Calculations with LAK in VASP 6.6.1 were used to find the biaxial strain in the (0001) plane at which the density of MgGeN2 (R3m) came to 4.42 g/cm³, to within 0.01 g/cm³. Runs were available for -2, -1, 0, +1 and +2 %, and only for these.

At 0 %, the starting point, the result was 4.28 g/cm³. It is known that stretching a crystal usually lowers its density. With the value too low, -2 % was chosen next and gave 4.43 g/cm³. The search ended here, since the result was within the tolerance. Interpolated between the runs, exactly 4.42 g/cm³ would have been reached at about -1.87 %.